### Mean nearest-neighbour distance of Pb4Se3S (P4/mmm) as a function of strain along [001] under uniaxial stress

Target: a mean nearest-neighbour distance of 2.93 Å ± 0.01 Å for Pb4Se3S (P4/mmm), by adjusting the strain along [001] under uniaxial stress. Calculations: PBE, CP2K. Settings available for runs: -4.5, -3, -1.5 and 0 %. Intermediate values are not covered.

A first run at 0 % yields 3.06 Å.
Stretching a crystal usually moves its atoms apart. With the value so far too high, the search continues at -3 %, which yields 2.98 Å.
A straight line through the last two runs reaches the target at about -4.9 %. The nearest available setting is -4.5 %, which gives 2.93 Å.
With this result inside the tolerance, the search is complete.